Using the unnamed code with PBEsol, we searched for the pressure that brought the c-axis phonon-limited resistivity at 300 K of Ti2GeC (P6_3/mmc) to 16.79 μΩ cm, within a tolerance of 0.30 μΩ cm. Only the settings 0, 3, 6, 9 and 12 GPa were available for the calculations.

The search began at 12 GPa, which gave 12.47 μΩ cm. Since the opening run at an outermost setting fell short of the target, the search continued on the one remaining side, with 9 GPa, which yielded 13.55 μΩ cm.

A linear estimate based on the last two runs gave about 0.0 GPa, and the next calculation was made at the nearest setting, 0 GPa. It gave 18.88 μΩ cm. A straight line through the last two runs reached the target at about 3.5 GPa. The nearest available setting, 3 GPa, gave 16.68 μΩ cm. This value fell within the tolerance, so the search was concluded after four runs.

For reference, the complete set of runs is tabulated below in the order of execution.

```
pressure (GPa)  c-axis phonon-limited resistivity at 300 K (μΩ cm)
12                                                           12.47
9                                                            13.55
0                                                            18.88
3                                                            16.68
```